Crystals of three elements screened for a given longitudinal speed of sound

Among 16 crystals of three elements, one with a longitudinal speed of sound of 8.8 km/s ± 0.2 km/s is to be found. PET-OMat-S calculations in UPET 0.3.1 are made for one candidate at a time.

The candidates are listed with their known mean atomic mass.

| candidate | mean atomic mass (u) |
|---|---|
| BaZn2B2 (I4/mmm) | 57.9 |
| BaSc2Zr (P-6m2) | 79.6 |
| GeSn3C2 (P6_3mc) | 75.5 |
| CaLaIn2 (I4/mmm) | 102.2 |
| Gd2SiGe (Amm2) | 103.8 |
| Hf6Ga2Re (P-62m) | 155.2 |
| SiGe2Pb (P-4m2) | 95.1 |
| HfTaGa4 (Pmmm) | 106.4 |
| HfSi5N8 (R-3m) | 30.8 |
| CoPdSi2 (P4mm) | 55.4 |
| FeCoPt2 (Pmmm) | 126.2 |
| TiCoSn (P6_3/mmc) | 75.2 |
| NbPbO3 (cubic perovskite) | 69.6 |
| CoCuRu (Imm2) | 74.5 |
| FeReB8 (C2/m) | 32.9 |
| Sc2CS (P3m1) | 33.5 |

The candidates were chosen with the help of a trend seen in earlier results for crystals of three elements: where the mean atomic mass is higher, the longitudinal speed of sound is mostly lower.

First, TiCoSn is tried, giving 4.8 km/s. Since the value is too low, a lower mean atomic mass is looked for. HfSi5N8 (30.8 u) is chosen and gives 9.6 km/s. Fitting a straight line to the last two results gives a mean atomic mass of about 38.2 u. So Sc2CS is next, at 33.5 u. Its result is 6.3 km/s. The value lies below the target, and a candidate with a lower mean atomic mass is taken: FeReB8 (32.9 u), which gives 8.7 km/s. This crystal is therefore the one that was sought, and the search ends after four runs.